The target was a lattice parameter a of 3.2029 Å, within 0.0010 Å, for Ta3Ru2 (P4/mmm), to be reached by choosing the pressure. The calculations were done with SevenNet-l3i5 in SevenNet. The calculations could be set up only at the following settings: 0, 1.5, 3 and 4.5 GPa.

A first run was made at 0 GPa, giving 3.2229 Å. The last value was too high. The next setting, 3 GPa, was taken from the side indicated by the fact that pressure usually shortens the lattice parameters, and the run gave 3.2094 Å. The straight line through the two latest points met the target at about 4.4 GPa. At 4.5 GPa, the nearest available setting, the result was 3.2036 Å. The result matched the target of 3.2029 Å within the tolerance, and no further runs were made.